Search for a given volume per atom in crystals of two elements

Target: a volume per atom of 21.0 Å³, within 0.6 Å³, among 12 crystals of two elements. Candidates are computed in turn with r2SCAN+rVV10 in the unnamed plane-wave code.

The table gives the known mean atomic mass for every candidate.

```
candidate     structure  mean atomic mass (u)
SnH2           I4_1/amd                  40.2
As2Se          I4_1/amd                  76.3
AlN            P6_3/mmc                  20.5
NaH           rock salt                  12.0
ZnSe2             I-42d                  74.4
AlNi          CsCl type                  42.8
Sb2Te3      tetradymite                 125.3
Rh2Ge              Pnma                  92.8
TiO2             rutile                  26.6
SnS            GeS type                  75.4
SnSe2      2H-MoS2 type                  92.2
Ti2O          CdI2 type                  37.2
```

Among crystals of two elements, those whose mean atomic mass is higher have mostly shown a larger volume per atom in earlier results. The search uses this as a guide. The search starts with TiO2, which gives 10.3 Å³. The result is too low. Next comes As2Se, whose mean atomic mass is higher (76.3 u). It gives 21.3 Å³. The result meets the target of 21.0 Å³, which ends the search with this crystal.